Among 13 crystals of space group I-42m, the aim was to find one with an elastic constant C44 of 11.38 GPa within 1.00 GPa. The elastic constant C44 was calculated for one candidate at a time with PET-MAD-S 1.6 in UPET.

Previously calculated values of the mean nearest-neighbour distance for the candidates are summarised below.

| candidate | mean nearest-neighbour distance (Å) |
|---|---|
| Si7Ge | 2.362 |
| ZrZnCu2Se4 | 2.443 |
| LiCu2SbS4 | 2.325 |
| TiCu2HgTe4 | 2.624 |
| Na2SrSiS4 | 2.393 |
| KMg2GaS4 | 2.422 |
| Ga4GeSb2Se | 2.512 |
| Cu2AgSbSe4 | 2.458 |
| Cu2HgPbTe4 | 2.662 |
| Cu2AgPSe4 | 2.349 |
| ZnCu2GeS4 | 2.275 |
| TiTl2CdTe4 | 2.878 |
| MgCu2GeSe4 | 2.429 |

For crystals of space group I-42m, previous results indicated that a larger mean nearest-neighbour distance was mostly accompanied by a lower elastic constant C44. This trend was used to choose the next candidate.

The initial candidate, ZnCu2GeS4, gave an elastic constant C44 of 46.56 GPa.

Since the value exceeded the target, the next candidate had a larger mean nearest-neighbour distance. This was TiCu2HgTe4 (2.624 Å), which gave 17.05 GPa.

The straight line through the previous two results reached the target at a mean nearest-neighbour distance of about 2.691 Å. Among those left, Cu2HgPbTe4 was nearest, at 2.662 Å, and its result was 13.76 GPa.

The next candidate, TiTl2CdTe4, was chosen for its larger mean nearest-neighbour distance of 2.878 Å, because the previous value was too high. It gave 10.73 GPa.

This crystal met the requirement, and the search ended after four runs.